### Finding a crystal with a given formation energy among crystals that contain aluminium

The search covers 14 crystals that contain aluminium, with the goal of a formation energy of −0.51 eV/atom within 0.05 eV/atom. One candidate at a time is calculated with PET-OMat-S, run in UPET.

The mean nearest-neighbour distance of each candidate is already known from earlier calculations and is listed in the table below.

```
candidate   structure  mean nearest-neighbour distance (Å)
AlInAg2Se4         Pm                                2.494
CaMgAl8Co2       Cmmm                                2.526
Al6Co2Pt         Immm                                2.462
ScAl2InN4        P2/m                                2.122
HfAlCu2          P4mm                                2.606
AlGa6InSb8      F-43m                                2.705
ScAlN2            R3m                                1.960
Al2InN3            Cm                                1.938
Al2Ga3BN6        P3m1                                1.796
AlIn2SbAs2       Imm2                                2.635
YSc3AlInN6       Pmm2                                2.240
AlIn6Sb4P3        R3m                                2.665
Al3Cu2Ag           C2                                2.649
TaAlCoCu         P4mm                                2.530
```

Among crystals that contain aluminium, a larger mean nearest-neighbour distance has mostly gone together with a higher formation energy in earlier results, and the search uses this as a guide.

The first calculation, for YSc3AlInN6, yields a formation energy of −1.31 eV/atom. To raise the value toward the target, we move to a larger mean nearest-neighbour distance with AlGa6InSb8, whose mean nearest-neighbour distance is 2.705 Å. Its result is −0.13 eV/atom. Joining the last two results with a straight line points to a mean nearest-neighbour distance of about 2.555 Å. Among those still untried, TaAlCoCu (2.530 Å) is nearest, and its result is −0.26 eV/atom. To bring the value down toward the target, we move to a smaller mean nearest-neighbour distance with Al6Co2Pt, whose mean nearest-neighbour distance is 2.462 Å. Its result is −0.50 eV/atom. The result falls within the tolerance, so this crystal is the one sought, found after four runs.